Task: find the pressure at which the mean nearest-neighbour distance of Ce4Cu2AuPd (Pmmm) reaches 2.94 Å within 0.01 Å, using MACE-MPA-0 calculations in MACE. Only the settings 0, 1, 2, 3 and 4 GPa are available for runs.

The first run, at 0 GPa, gives 2.99 Å. The value is too high. Since pressure usually brings the atoms closer together, the next setting is 1 GPa, which gives 2.96 Å. A linear estimate puts the target at about 1.7 GPa, so 2 GPa is next and gives 2.94 Å. This lies within the tolerance. Done after three runs.